Ti2ZnPd (P4/mmm): biaxial strain in the (001) plane required for a target volume per atom

Runs with PBEsol in VASP 6.6.1 are used to locate the biaxial strain in the (001) plane at which the volume per atom of Ti2ZnPd (P4/mmm) equals 14.977 Å³, within 0.008 Å³. Only the following settings are open for runs: -3, -2, -1 and 0 %.

First run at 0 %: 15.103 Å³.

So far the value is too high. The next run uses -1 %, chosen because stretching a crystal usually gives it more volume. It gives 15.037 Å³.

A straight line through the last two runs reaches the target at about -1.9 %. Nearest available setting -2 %: 14.981 Å³.

That meets the target 14.977 Å³ within tolerance. Search stopped after three runs.